Target: a density of 4.24 g/cm³ for Sc3AlN4 (R-3m), to within 0.01 g/cm³. Variable: biaxial strain in the (10-10) plane. Calculations: PBE, SIESTA 5.4.2. Calculations are available only at -0.75, 0, +0.75 and +1.5 %.

At +1.5 %, the calculation yields 4.10 g/cm³.

The result is too low. The next setting, 0 %, was taken on the side indicated by the fact that stretching a crystal usually lowers its density. It gave 4.19 g/cm³.

A straight line through the last two results puts the target near −0.83 %. At −0.75 %, the nearest setting available, the value is 4.24 g/cm³.

This meets the target within the tolerance. No further runs were made.